To identify which of 11 silicon vacancies in crystals that contain tin has a defect formation energy of 2.984 eV within 0.060 eV, we calculate the candidates one at a time with PET-MAD-S 1.6 in UPET. Earlier calculations provide the outward shift of the neighbours for every candidate, as the following table shows.

| candidate | crystal structure | defect | mean outward shift of neighbours (Å) |
|---|---|---|---|
| SiGe2Sn | P-4m2 | Si vacancy, cell of 31 atoms | -0.32 |
| Si7Sn | Pm | Si vacancy (site 2 of 7), −1% biaxial strain in the (001) plane, cell of 31 atoms | -0.57 |
| Si11Sn | Cm | Si vacancy (site 11 of 11), cell of 35 atoms | -0.54 |
| SiSn | Imm2 | Si vacancy (site 1 of 3), cell of 29 atoms | -0.27 |
| Si5Ge6Sn | Pm | Si vacancy (site 2 of 5), cell of 23 atoms | -0.22 |
| Si5Ge2SnC4 | Cm | Si vacancy (site 2 of 5), cell of 23 atoms | -0.44 |
| Si7GeSn2 | Imm2 | Si vacancy (site 4 of 7), cell of 29 atoms | -0.60 |
| Si4Ge5Sn | Imm2 | Si vacancy (site 3 of 4), cell of 29 atoms | -0.29 |
| Si3GeSn | R3m | Si vacancy (site 5 of 6), cell of 29 atoms | -0.14 |
| Si2Sn | Imm2 | Si vacancy (next to 2 Si and 2 Sn), cell of 29 atoms | -0.20 |
| Si4Ge3Sn3 | R3m | Si vacancy (next to 3 Ge and 1 Sn), cell of 29 atoms | -0.29 |

The choice follows a trend from earlier results for silicon vacancies in crystals that contain tin: those with a larger outward shift of the neighbours mostly show a higher defect formation energy.

We start with the Si vacancy in Si5Ge2SnC4, whose defect formation energy comes out at 0.183 eV. This is too low, so we turn to a crystal with a larger outward shift of the neighbours: the Si vacancy in Si3GeSn, with -0.14 Å, gives 3.615 eV. The last two results place the target at an outward shift of the neighbours of about -0.20 Å on a straight line. Nearest among the remaining crystals is the Si vacancy in Si2Sn (-0.20 Å), which gave 2.753 eV. Search terminated without result. From the results so far and the search rule, the sought crystal should have an outward shift of the neighbours between -0.20 Å and -0.14 Å. None of the untried candidates falls in this interval. Closest value obtained: 2.753 eV, for the Si vacancy in Si2Sn.